The task: find, among 11 crystals that contain tellurium, a crystal whose effective electron mass comes within 0.010 mₑ of 0.479 mₑ. GPAW computes one candidate after the other with WC. The atomic positions and cell shapes are relaxed beforehand with PBEsol.

Each candidate's band gap comes from earlier calculations and appears in the table below.

```
candidate   structure  band gap (eV)
ZnCd2Te2Se      I-4m2           0.57
Mg5HgTeSe5       P3m1           0.58
NaPTeSe           R3m           0.66
ZnCd2HgTe4         Cm           0.31
Mg5Te4Se          I-4           2.28
Ba2SrTeO6         R-3           3.39
ZnPbTeSe         P3m1           0.43
Pb4Te2SeS          Cm           0.85
Zn6TeS5          P31m           1.68
CdPbTeSe         P3m1           0.55
SrTe        rock salt           1.62
```

Among crystals that contain tellurium, a larger band gap mostly goes with a larger effective electron mass, according to earlier results. The search uses this to pick its next candidate.

SrTe goes first, with an effective electron mass of 0.361 mₑ. That is too low, so we pick a crystal with a larger band gap: Mg5Te4Se, with 2.28 eV. It gives 0.168 mₑ. The value for Mg5Te4Se moves the wrong way. Other factors besides the band gap are at work, so we keep searching. To raise the value, we try Ba2SrTeO6, with a band gap of 3.39 eV, which is larger. It returns 0.477 mₑ. With that, the search finds its crystal and ends.